Finding the biaxial strain in the (0001) plane that gives GaIn3Se3S (P3m1) a chosen band gap

We want to find the biaxial strain in the (0001) plane at which GaIn3Se3S (P3m1) has a band gap of 0.243 eV, give or take 0.020 eV. To get there we run PBE+D3(BJ) calculations in VASP. Keep in mind that runs are possible only at -1.6, -0.8, 0 and +0.8 %, and at no other setting.

At 0 %, our first calculation comes out at 0.397 eV. The value is above the target, and one point doesn't show us the direction. A second run at -1.6 % gives 0.712 eV. From the last two runs, a linear estimate says about +0.78 %. We go to +0.8 %, as close as we can get, and the result is 0.256 eV. That is within the tolerance of the target, so the search ends here.